**The pressure needed for a given product of resistivity and mean free path of CuPt (R-3m)**

The aim is a product of resistivity and mean free path of 7.886 ×10⁻¹⁶ Ω m² for CuPt (R-3m), within 0.010 ×10⁻¹⁶ Ω m², by changing the pressure. Each setting was calculated with PBE, using VASP 6.6.1. The crystal structures themselves had been relaxed beforehand with a different method, PBEsol. One thing to be aware of is that the setting cannot be varied freely. Runs are possible at 0, 5, 10, 15 and 20 GPa and at no other values.

At 0 GPa, the starting point, the result is 8.044 ×10⁻¹⁶ Ω m². Starting at an extreme setting has a useful consequence here: the value was too high, so every remaining candidate lies on the same side. The next run used 10 GPa and returned 7.892 ×10⁻¹⁶ Ω m². This is close enough to the target of 7.886 ×10⁻¹⁶ Ω m², and the search ends after two runs.